This section describes how I searched for the biaxial strain in its plane at which the film height of ReMoS4 (single layer) equals 3.320 Å within 0.005 Å, with calculations at the LDA level in SIESTA. Only -1.5, -0.75, 0, +0.75 and +1.5 % can be used as settings.

A first run at 0 % results in 3.298 Å. The result falls short of the target, but from one run I cannot tell whether to increase or decrease the setting. A second run at +1.5 % gives 3.240 Å. A straight line through the last two runs reaches the target at about -0.57 %. The nearest available setting is -0.75 %, which gives 3.322 Å. This is within the tolerance of the target, so I stopped the search here.